## Screening crystals that contain caesium for a specified isotopically pure lattice thermal conductivity at 300 K

The question considered is which of 12 crystals that contain caesium reaches an isotopically pure lattice thermal conductivity at 300 K of 3.6 W/(m K), with a tolerance of 0.1 W/(m K). The isotopically pure lattice thermal conductivity at 300 K is computed candidate by candidate, with PBEsol in VASP 6.6.1.

The table below lists, for each candidate, the Debye temperature obtained in earlier calculations.

\begin{tabular}{lrr}
\hline
candidate & structure & elastic Debye temperature (K) \\
\hline
CsScSe2 & R-3m & 247.2 \\
CsMgF3 & cubic perovskite & 393.9 \\
CsLaTe2 & R-3m & 158.2 \\
CsZnAs & P-6m2 & 219.6 \\
CsCdF3 & cubic perovskite & 276.9 \\
Cs2PtCl6 & Fm-3m & 135.3 \\
CsYSe2 & R-3m & 225.1 \\
CsCd4P3 & P4/mmm & 203.0 \\
Cs2HgO2 & I4/mmm & 140.4 \\
CsLiS & P4/nmm & 225.0 \\
CsKS & P4/nmm & 156.9 \\
Cs2GeCl6 & Fm-3m & 144.6 \\
\hline
\end{tabular}

In earlier results for crystals that contain caesium, the isotopically pure lattice thermal conductivity at 300 K was mostly higher when the Debye temperature was higher. This tendency is used to select among the candidates.

Cs2HgO2 is taken first. Its isotopically pure lattice thermal conductivity at 300 K comes out as 1.1 W/(m K). This result is too low. A crystal with a higher Debye temperature is therefore next. This is CsCdF3, with a Debye temperature of 276.9 K. It gives 1.5 W/(m K). Since the result is below target, CsMgF3 is chosen for its higher Debye temperature of 393.9 K. It gives 3.6 W/(m K). As the result falls within the tolerance, this crystal is the one the search was for.